The biaxial strain in the (100) plane giving La2InNi2 (P4/mbm) a density of states near the Fermi level of 0.740 states/eV per atom (within 0.004 states/eV per atom) is sought. Each run uses PBEsol in VASP. Runs are available only at 0, +1.2, +2.4 and +3.6 %.

The first calculation, at 0 %, gives 0.657 states/eV per atom. Result of the first run is below the target. That run already sat at the limit of the range, so the search can only move one way. +1.2 % gives 0.685 states/eV per atom. Estimate by straight line: +3.6 %. Next run at +3.6 %: 0.742 states/eV per atom. This is within the tolerance around the target of 0.740 states/eV per atom, so the search ends here after three runs.